This section searches 13 crystals that contain barium for a density of states near the Fermi level of 0.20 states/eV per atom ± 0.03 states/eV per atom. Calculations use PBEsol in FLEUR, one candidate at a time. The following table lists the known mean atomic mass of each candidate.

```
candidate	mean atomic mass (u)
BaRu2P2 (I4/mmm)	80.3
Ba2TiNbO6 (Fm-3m)	51.1
BaAlCuH6 (F-43m)	26.0
BaZrPb6 (P4/mmm)	184.0
Ba2TiMoS6 (P-3m1)	61.1
BaNiPdAs2 (I-4m2)	90.5
Ba3LaBi2 (Immm)	161.5
BaBiO3 (cubic perovskite)	78.9
Ba2TiMoO6 (P4/mmm)	51.4
Ba3LaPb2 (Immm)	160.9
BaHg (CsCl type)	169.0
BaNi4Si2Pb (P-6m2)	79.4
BaSn3 (P6_3/mmc)	123.4
```

For crystals that contain barium, earlier results indicate that the density of states near the Fermi level is mostly higher where the mean atomic mass is higher. Candidates are selected accordingly.

Candidate 1: BaZrPb6, result 0.70 states/eV per atom. Too high. Next candidate with a lower mean atomic mass: BaNiPdAs2 (90.5 u), result 0.71 states/eV per atom. The result for BaNiPdAs2 moved away from the target, contrary to the rule of thumb. Mean atomic mass is therefore not the only factor. Since the value is above the target, BaAlCuH6 is chosen for its lower mean atomic mass (26.0 u). Result: 0.08 states/eV per atom. Fitting a straight line to the last two points gives a mean atomic mass of about 38.3 u. Ba2TiNbO6, at 51.1 u, is the nearest match left. It yields 0.21 states/eV per atom. This crystal is the one that was looked for.